Our target is an elastic constant C12 of 4.77 GPa, with a tolerance of 1.00 GPa, somewhere among 14 crystals of space group R3m. We calculate the candidates one by one with r2SCAN in GPAW. The following table gives the volume per atom for each candidate, as obtained in earlier calculations.

\begin{tabular}{lr}
\hline
candidate & volume per atom (Å³) \\
\hline
ZnAlPSe & 21.45 \\
GaAlSb2 & 29.05 \\
GaAlAs2 & 22.93 \\
AlCdAsSe & 25.38 \\
Li3NbTe3Se & 35.11 \\
NbAu3Te3Se & 30.24 \\
Hg2SeS & 28.04 \\
ZnCdSe2 & 25.57 \\
NbCu3Te3Se & 25.59 \\
NbAg3Te3Se & 32.14 \\
ZnAlSbSe & 26.14 \\
Cd2SeS & 26.98 \\
Cd2TeSe & 31.77 \\
Hg2TeSe & 32.60 \\
\hline
\end{tabular}

Among crystals of space group R3m, a larger volume per atom has mostly gone with a lower elastic constant C12 in earlier results, and the search uses this to choose the next candidate.

We start with Cd2TeSe, which gives 35.32 GPa. Too high, so we choose a larger volume per atom. The next candidate is Li3NbTe3Se (35.11 Å³), which gives 4.37 GPa. This is the crystal the search was looking for.